For ZrHfCo4Si4 (Cmmm), we look for the share of Co replaced by Ni at which the density comes to 7.77 g/cm³, within 0.01 g/cm³. Each run is a calculation with PBEsol in VASP. Calculations are available only at the following settings: 0, 25, 50, 75 and 100 %.

The search begins at 25 %, where the result is 7.82 g/cm³. The value is too high. Since one run cannot tell us in which direction to move, we try a second setting, 0 %, and obtain 7.86 g/cm³. A linear estimate from the last two runs puts the target at about 56 %. The nearest setting we can use is 50 %, and it gives 7.77 g/cm³. That is close enough to 7.77 g/cm³, and the search stops after three runs.